At which thickness of a film with (111) faces does the density of states near the Fermi level of Ta (bcc) come to 1.09 states/eV per atom, within 0.01 states/eV per atom? This is determined here by calculations with LDA, carried out in FLEUR. The crystal structures used here had been relaxed beforehand with PBEsol. Runs can be performed at 4.7, 5.7, 6.6 and 7.6 Å, and at no settings in between.

We start at 7.6 Å, where the calculation yields 1.15 states/eV per atom. The opening run sat at one end of the available settings, and the value it produced was too high. The remaining candidates all lie on one side, so 6.6 Å comes next. Its result is 1.12 states/eV per atom.

The result moved toward the target without reaching it, and we continue to 5.7 Å, which yields 1.09 states/eV per atom. This is within the tolerance of the target, so the search ends here.